**Screening crystals that contain barium for their mean nearest-neighbour distance**

The task here is to find, among 10 crystals that contain barium, a crystal whose mean nearest-neighbour distance is 2.164 Å within 0.030 Å. Each candidate is calculated in turn with PBE in CP2K. For every candidate we already know the mean atomic mass, as given in the following table.

\begin{tabular}{lr}
\hline
candidate & mean atomic mass (u) \\
\hline
BaSr2MgSn2O8 (P-3m1) & 50.16 \\
Ba2CaReS6 (I4/m) & 69.33 \\
Ba2ZnOsO6 (Fm-3m) & 62.63 \\
Ba2SeS (P4/mmm) & 96.42 \\
Ba2NbAlO6 (Pmm2) & 49.05 \\
Ba2HfS4 (I4/mmm) & 83.06 \\
Ba2ZrTiO6 (Fm-3m) & 50.97 \\
BaNi2As2 (I4/mmm) & 80.91 \\
Ba3SiO (Pm-3m) & 91.21 \\
Ba4Hf2TiSnO12 (I4/mmm) & 63.24 \\
\hline
\end{tabular}

To guide the choice, we rely on earlier results for crystals that contain barium: in these, a higher mean atomic mass is mostly found together with a larger mean nearest-neighbour distance.

1. We begin with Ba4Hf2TiSnO12, whose mean nearest-neighbour distance comes out at 2.226 Å.
2. This is too high, so the next candidate should have a lower mean atomic mass. We take Ba2ZnOsO6, with a mean atomic mass of 62.63 u, and obtain 2.158 Å.

Since the result falls within the tolerance, the search ends with this crystal.